Target: density of states near the Fermi level of ScN (rock salt) equal to 0.266 states/eV per atom ± 0.010 states/eV per atom, varying the thickness of a film with (110) faces. Method: PBEsol, run in VASP. The set of permitted settings is restricted to 4.7, 7.9, 11.1 and 14.2 Å.

The first run, at 14.2 Å, gives 0.058 states/eV per atom. With 7.9 Å, the next run gives 0.137 states/eV per atom. This setting was chosen because the first run, made at the outermost available setting, gave a value below the target, which leaves settings on one side only. Since the value approached the target without reaching it, the setting is moved further, to 4.7 Å, giving 0.271 states/eV per atom. With this result the target of 0.266 states/eV per atom is reached within the tolerance, and the search stops.